# Finding the strain along [010] under uniaxial stress that gives LiZnSb (P6_3mc) a chosen transverse strain

The aim is to find the strain along [010] under uniaxial stress at which LiZnSb (P6_3mc) has a transverse strain of -0.37 %, within 0.07 %. Each run is an LDA calculation in SIESTA. Runs can only be done at -2.4, -1.2, +1.2 and +2.4 %.

Starting at +2.4 %, the calculation gives -0.67 %. So far the result is too low. It is known that a crystal that is stretched in one direction usually shrinks across it. This points to +1.2 % as the next setting, which gives -0.34 %. That lies within the tolerance around the target of -0.37 %. The search stops here.